I want the strain along [010] under uniaxial stress at which LiSiNO (Pca2_1) has a mean nearest-neighbour distance of 1.7282 Å, to within 0.0007 Å. To find it, I run PBE calculations in the unnamed code. Runs are only possible at -3.6, -2.4, -1.2 and 0 %.

My first calculation is at −1.2 %, and the result is 1.7225 Å. With the value too low, I use the fact that stretching a crystal usually moves its atoms apart and pick 0 % next. This gives 1.7278 Å. This is within the tolerance, so the search ends here after two runs.